Which of 13 crystals of three elements has a minimum direct gap of 3.438 eV, within 0.100 eV? We compute the minimum direct gap one candidate at a time with PBEsol in the unnamed plane-wave code. Earlier calculations give the formation energy of each candidate:

```
candidate  structure  formation energy (eV/atom)
CaLa2Se4       I-42d                      −2.053
LuVO4       I4_1/amd                      −3.042
Au4SO          P-43m                       0.027
MgZnTe2        I-42d                      −0.600
HfTiO4        I4_1md                      −3.290
BaWO4         I4_1/a                      −2.700
ZnSnF6           R-3                      −2.427
GaIn3P4           Cm                      −0.242
Zn6TeS5           C2                      −0.730
Si5SnC6         P3m1                      −0.006
Pb4SeS3         R-3m                      −0.555
Zn3CdO4           Pm                      −1.332
Si5Ge6Pb          C2                       0.091
```

Earlier results for crystals of three elements show that those with a higher formation energy mostly have a smaller minimum direct gap, which guides the choice. We start with GaIn3P4, which gives 0.650 eV. Since the value is too low, we pick BaWO4 with its lower formation energy (−2.700 eV/atom) and obtain 4.750 eV. From a straight line through the last two points, the formation energy should be near −1.913 eV/atom. We choose CaLa2Se4, with −2.053 eV/atom, and obtain 1.722 eV. A straight line through the last two results puts the target at a formation energy of about −2.420 eV/atom. Closest among those left is ZnSnF6 (−2.427 eV/atom), which gives 3.753 eV. No untried candidate has a formation energy between −2.427 eV/atom and −2.053 eV/atom, the range indicated by the results and the search rule. The search therefore ends after four runs without a match, with ZnSnF6 closest at 3.753 eV.